**Which of the crystals that contain arsenic reaches the target elastic constant C33**

We ask which of 9 crystals that contain arsenic has an elastic constant C33 of 83.5 GPa, within 7.0 GPa, and calculate the elastic constant C33 one candidate at a time with MACE-MPA-0 in MACE.

From earlier calculations, the mean nearest-neighbour distance of each candidate is known:

```
candidate    structure  mean nearest-neighbour distance (Å)
V2MnCoAs2          R3m                               2.3744
GaAsO3             R3m                               1.8533
CaCdAsI          P-6m2                               2.9400
HfTa3As2C2        P3m1                               2.3834
Mn2Cu2SbAs        P4mm                               2.6248
Ca4As2Se         P-6m2                               2.8220
InAgAsCl           R3m                               2.6130
RbMg2AsSe        I-4m2                               2.6860
Al4B4Sb5As3       P3m1                               2.3403
```

The search draws on earlier results for crystals that contain arsenic, in which the elastic constant C33 is mostly lower where the mean nearest-neighbour distance is larger.

Our first calculation, on HfTa3As2C2, returns 321.7 GPa. The result exceeds the target. We therefore pick CaCdAsI, whose mean nearest-neighbour distance is larger at 2.9400 Å, and obtain 87.4 GPa. It is the crystal the search is after, so no further candidate is checked.